# Search over strain along [001] under uniaxial stress for a prescribed volume per atom of BiSBr (Pnma)

The question addressed here is which strain along [001] under uniaxial stress gives BiSBr (Pnma) a volume per atom of 26.55 Å³, with a tolerance of 0.03 Å³. The answer is obtained from PBE+D3(BJ) calculations in GPAW. The set of admissible settings is restricted to -2.4, -1.2, 0, +1.2 and +2.4 %.

At 0 %, the starting point, the calculation returns 26.77 Å³. With the value too high, the relation that stretching a crystal usually gives it more volume determines the side on which to continue. The run at -2.4 % returns 26.54 Å³. This value agrees with the target of 26.55 Å³ within the tolerance, so no further run is required. Interpolation between the calculated points places the exact value of 26.55 Å³ at approximately -2.30 %.